Using CP2K and PBE, we search for the biaxial strain in the (001) plane at which MgF2 (rutile) reaches a minimum direct gap of 6.494 eV within 0.010 eV. Calculations are available only at the following settings: -1.6, -0.8, 0, +0.8 and +1.6 %.

Starting at −0.8 %, the calculation yields 6.524 eV. This is too high. With one point we cannot tell which way to go, so a second run is made at 0 %. It gives 6.466 eV. Both neighbours, −0.8 % and 0 %, miss the target of 6.494 eV, although it lies between their results. The nearer is 0 %, with 6.466 eV. By linear interpolation, the target would be met at about −0.39 %.